At which biaxial strain in the (11-20) plane does the band gap of BeCd3Se2S2 (P3m1) reach 0.83 eV, within 0.01 eV? PBE calculations in GPAW 26.7.0 are used to find out. The crystal structures had been relaxed with PBEsol before these calculations. No settings other than -0.5, 0, +0.5 and +1 % can be run.

At 0 %, the first calculation yields 0.96 eV. This is too high, and one run does not show which way to go. A second run at +1 % gives 0.83 eV. The tolerance is met, and the search concludes.